Which of 12 crystals of space group P3m1 has an effective hole mass of 0.291 mₑ, within 0.020 mₑ? We calculate the effective hole mass for one candidate at a time with mBJ in VASP. The crystal structures come from a prior relaxation with PBE. The following table lists the minimum direct gap for each candidate, taken from earlier calculations.

```
candidate    minimum direct gap (eV)
MgBeO2                           5.9
ZnHgS2                           1.6
HfSi3C4                          1.6
ZnCdHgSe3                        1.1
ZnHgSe2                          0.9
YScN2                            2.7
HgPbSe2                          1.2
ZnCdTe2                          1.8
Mg2HgAsP                         0.4
Zn2Cd5HgSe8                      1.3
Zn2TeSe                          1.7
Mg2ZnAsP                         1.7
```

Among crystals of space group P3m1, a larger minimum direct gap mostly goes with a larger effective hole mass, according to earlier results. The search uses this to choose among the candidates.

We start with ZnCdHgSe3, which gives 0.314 mₑ. To bring the result down toward the target, we choose a smaller minimum direct gap: ZnHgSe2 with 0.9 eV, giving 0.303 mₑ. With this result, the crystal matches the target, and the search finishes.